For Ba2TaRuO6 (P4/mmm), we look for the biaxial strain in the (001) plane that brings the mean nearest-neighbour distance to 2.1534 Å, within 0.0020 Å. The runs are done with PBEsol in SIESTA 5.4.2. Runs can only be done at 0, +1, +2 and +3 %. Nothing in between is available.

Starting at 0 %, the calculation returns 2.1487 Å.

So far the result is too low. It is known that stretching a crystal usually moves its atoms apart. This points to +1 % as the next setting, and it gives 2.1585 Å. The search ends without a setting inside the tolerance. 2.1534 Å falls between the results for 0 % and +1 %. Closest: 0 %, with 2.1487 Å. Interpolating linearly between the two gives roughly +0.5 %.